## Finding the pressure at which GaCuCl4 (Cmmm) reaches a given volume per atom

To find the pressure that gives GaCuCl4 (Cmmm) a volume per atom of 20.15 Å³ within 0.10 Å³, I ran rev-vdW-DF2 calculations in CP2K. The available settings for runs are 0, 2, 4, 6 and 8 GPa, and no others.

At 0 GPa, the first run gives 21.16 Å³. The value so far is too high. Since pressure lowers the volume per atom, the next run was 4 GPa, which gave 19.47 Å³. The last two runs give a linear estimate of about 2.4 GPa. The next run is at 2 GPa, the nearest setting, and gives 20.14 Å³. This lies within the tolerance of the target, which ends the search.

For reference, the full list of runs, oldest first:

```
pressure (GPa)  volume per atom (Å³)
0                              21.16
4                              19.47
2                              20.14
```